# Finding the biaxial strain in the (100) plane for a target density in ZrHfNbN3 (Imm2)

We look for the biaxial strain in the (100) plane that brings the density of ZrHfNbN3 (Imm2) to 9.23 g/cm³ (tolerance 0.01 g/cm³), calculating with revPBE in SIESTA 5.4.2. The calculations can be run at 0, +0.75, +1.5 and +2.25 % and at no other settings.

The search begins at 0 %, with a result of 9.50 g/cm³. So far the result is too high. It is known that stretching a crystal usually lowers its density, so +0.75 % is the next setting to try. It gives 9.41 g/cm³. The last two runs, joined by a straight line, point to about +2.25 %. The closest setting we can use is +2.25 %, giving 9.23 g/cm³. That is close enough to the target of 9.23 g/cm³, and no further runs are needed.